We looked for the pressure at which the lattice parameter c of ZnSnO2 (P4mm) comes to 15.36 Å, allowing a tolerance of 0.06 Å. Each run used PBE+D3(BJ) in VASP 6.6.1. Calculations are available only at the following settings: 0, 1, 2, 3 and 4 GPa.

A first calculation at 0 GPa yields 16.69 Å. The value so far is too high. Since pressure usually shortens the lattice parameters, the next setting to try is 2 GPa, which gives 15.90 Å. A straight line through the last two runs reaches the target at about 3.4 GPa. The nearest available setting is 3 GPa, which gives 15.62 Å. A straight-line estimate through the last two runs lands at about 3.9 GPa. Since 4 GPa is the nearest available setting, that was run next, giving 15.40 Å. This is within the tolerance of the target, so the search stops here after four runs.

Each run discussed above appears in the table below, in the order it was performed.

```
pressure (GPa)  c (Å)
0               16.69
2               15.90
3               15.62
4               15.40
```